Task: find which of 11 crystals that contain cobalt has a density of states near the Fermi level of 0.357 states/eV per atom within 0.040 states/eV per atom, calculating the density of states near the Fermi level with PW91 in VASP for one candidate at a time. The crystal structures were relaxed beforehand with PBEsol.

The table gives the known mean atomic mass for every candidate.

| candidate | mean atomic mass (u) |
|---|---|
| CoNiSi4 (R-3m) | 38.3 |
| CoSi2 (fluorite) | 38.4 |
| CoNi2Pt2 (Imm2) | 113.3 |
| CoCu3 (Cmmm) | 62.4 |
| FeCoNi2 (Cmmm) | 58.0 |
| MnCo (WC type) | 56.9 |
| CoPd (WC type) | 82.7 |
| CoCu2Ag (P2) | 73.5 |
| CoCuAg (P3m1) | 76.8 |
| In2CoCu (P-6m2) | 88.0 |
| Al6CoNiRu (Imm2) | 42.3 |

The choice is guided by earlier results for crystals that contain cobalt: a higher mean atomic mass mostly means a higher density of states near the Fermi level.

The first candidate is CoCuAg, with a density of states near the Fermi level of 0.858 states/eV per atom.

The result is too high. Al6CoNiRu, with the lower mean atomic mass of 42.3 u, follows and gives 0.552 states/eV per atom.

Too high, hence CoNiSi4, with mean atomic mass 38.3 u, which is lower. It gives 0.182 states/eV per atom.

The result is too low. CoSi2, with the higher mean atomic mass of 38.4 u, follows and gives 0.338 states/eV per atom.

This matches 0.357 states/eV per atom within the tolerance, so this crystal is the one looked for.